We want to find, among 8 crystals that contain tantalum, one with a Young's modulus of 310 GPa, give or take 10 GPa. Candidates are calculated one after another with PET-OMat-S in UPET.

We already have the volumes per atom of all the candidates from earlier work:

| candidate | volume per atom (Å³) |
|---|---|
| TaNiSi2 (Pmn2_1) | 13.404 |
| Zr2TaNbC2N2 (Pm) | 11.811 |
| Ta3NbW2C6 (P-62m) | 11.248 |
| Ta3NbN4 (Pmm2) | 10.998 |
| TaNb3Bi2As2 (Cm) | 20.573 |
| TaNbN (P4/nmm) | 13.364 |
| TaNbGa6 (Cmmm) | 16.061 |
| TiTaAg2 (P2/m) | 17.500 |

For crystals that contain tantalum, previous results suggest that the Young's modulus is usually lower when the volume per atom is larger. This steers the search.

We start with Ta3NbW2C6, which gives 427 GPa.

This is above the target, so we move to a crystal with a larger volume per atom, namely TaNiSi2 (13.404 Å³), which gives 142 GPa.

From a straight line through the last two results, the volume per atom we want is about 12.133 Å³. The nearest remaining candidate is Zr2TaNbC2N2 (11.811 Å³), giving 372 GPa.

The last two results, taken on a straight line, reach the target at a volume per atom of approximately 12.240 Å³. The candidate closest to this value is TaNbN (13.364 Å³), for which the result is 221 GPa.

Outcome: no match. The volume per atom being sought should lie between 11.811 Å³ and 13.364 Å³, judging by the results and the rule behind the search, yet no untried candidate has a volume per atom in that interval. The best we managed was 372 GPa, for Zr2TaNbC2N2.